### Searching crystals that contain sulfur for a target minimum direct gap

We search 16 crystals that contain sulfur for one with a minimum direct gap of 2.451 eV, within 0.100 eV. Each candidate is calculated in turn with r2SCAN+D4 in VASP. Before these calculations, all structures had been relaxed with r2SCAN. For guidance, the table below gives the known mean atomic mass of each candidate.

```json
[
  {"candidate": "MgAu2SiSe3S (Cm)", "mean atomic mass (u)": 89.41},
  {"candidate": "Zn2SeS (Cm)", "mean atomic mass (u)": 60.45},
  {"candidate": "MgCd2HgS4 (I-42m)", "mean atomic mass (u)": 72.24},
  {"candidate": "MgCdS2 (R3m)", "mean atomic mass (u)": 50.21},
  {"candidate": "GaInS3 (P6_3/mmc)", "mean atomic mass (u)": 56.14},
  {"candidate": "Li3PS4 (I-42m)", "mean atomic mass (u)": 22.50},
  {"candidate": "SrSO3 (P2_1/m)", "mean atomic mass (u)": 33.54},
  {"candidate": "Cd2SeS (P4/nmm)", "mean atomic mass (u)": 83.96},
  {"candidate": "NaHS (P2_1/m)", "mean atomic mass (u)": 18.69},
  {"candidate": "MgCu2SiSe3S (Cm)", "mean atomic mass (u)": 56.06},
  {"candidate": "MgZn4S5 (I-4)", "mean atomic mass (u)": 44.61},
  {"candidate": "Mg3Se2S (P-3m1)", "mean atomic mass (u)": 43.82},
  {"candidate": "ZnS (zinc blende)", "mean atomic mass (u)": 48.72},
  {"candidate": "KAgSb2S4 (C2)", "mean atomic mass (u)": 64.84},
  {"candidate": "MgCd7Se2S6 (P3m1)", "mean atomic mass (u)": 72.59},
  {"candidate": "Zn5Cd3S8 (P3m1)", "mean atomic mass (u)": 57.54}
]
```

In earlier results for crystals that contain sulfur, a higher mean atomic mass usually came with a smaller minimum direct gap. The search makes use of this. The search begins with MgAu2SiSe3S. Its calculated minimum direct gap is 0.942 eV. We need a higher value, so we choose KAgSb2S4 with its lower mean atomic mass of 64.84 u. It gives 1.193 eV. Too low, so we pick a lower mean atomic mass. For MgZn4S5, with 44.61 u, we get 2.972 eV. From the last two results, a linear estimate suggests a mean atomic mass of about 50.53 u. We take MgCdS2, the nearest remaining crystal at 50.21 u, and get 2.419 eV. This crystal is the one we were looking for.